Biaxial strain in the (001) plane required for a target mean nearest-neighbour distance in YSc7N8 (P2/m)

The question addressed is at which biaxial strain in the (001) plane the mean nearest-neighbour distance of YSc7N8 (P2/m) comes to 2.2188 Å, within 0.0020 Å. It is answered with PBEsol calculations in Quantum ESPRESSO 7.5. The available settings are limited to -4.5, -3, -1.5 and 0 %.

A value of 2.2041 Å results from the initial run at -3 %.

Because stretching a crystal usually moves its atoms apart, and the value so far is too low, the search was moved to 0 %. A value of 2.2345 Å was found.

A straight-line estimate through the last two points gives about -1.5 %. The nearest available setting is -1.5 %, and it yields 2.2194 Å.

The result is close enough to 2.2188 Å, so the search is ended. In total, three runs were made.